The task is to identify which of 9 crystals of space group R-3m that contain oxygen has a mean nearest-neighbour distance of 2.1055 Å within 0.0300 Å. Candidates are calculated one after another with LAK, using VASP 6.6.1.

The mean atomic mass of each candidate is already known and is listed in the following table.

```
candidate,mean atomic mass (u)
NaLaO2,48
LuSiO,73
HfSnO4,60
Sr3P2O8,35
RbLaO2,64
KLaO2,53
CoNiO2,37
Cs2Ga2SO3,61
ZrGeO4,38
```

In earlier results for crystals of space group R-3m that contain oxygen, the mean atomic mass and the mean nearest-neighbour distance mostly increase together. This relation, limited to crystals of space group R-3m that contain oxygen, served as a guide in the search. The search is started with NaLaO2, which gives 2.5023 Å. With the result above the target, Sr3P2O8 is selected next for its lower mean atomic mass of 35 u. This yields 1.7635 Å. A straight line through the last two results places the target at a mean atomic mass of about 41 u. Of the remaining candidates, ZrGeO4 (38 u) comes closest and gives 2.1079 Å. As this value lies within the tolerance of the target, the search among the crystals was concluded with this candidate.